**Workflow record: electronic permittivity of NaRhO2 (R-3m) controlled by biaxial strain in the (0001) plane**

This search looked for the biaxial strain in the (0001) plane that brought the electronic permittivity of NaRhO2 (R-3m) to 7.3, with a tolerance of 0.1, using PBEsol in VASP 6.6.1. Runs were possible only at the following settings: -3, -1.5, 0, +1.5 and +3 %.

A first calculation was made at 0 %. The result was 6.8. Being too low, the first result alone did not indicate which way to move. A second run at +3 % gave 7.3. This met the tolerance, and no further runs were needed. In total, two runs were made.